The density of Pb2TeSe (P4/mmm) should come to 8.232 g/cm³, within 0.008 g/cm³. I searched for the strain along [110] under uniaxial stress that does this, using PET-OMAD-S in UPET. Keep in mind that the settings are limited to -0.75, 0, +0.75 and +1.5 %.

I started at 0 %. That gave 8.284 g/cm³. The value so far is too high. We know that stretching a crystal usually lowers its density. So I tried +0.75 % next. It gives 8.229 g/cm³. This lies within the tolerance of the target. The search took two runs. Interpolating between runs, exactly 8.232 g/cm³ would be reached at about +0.709 %.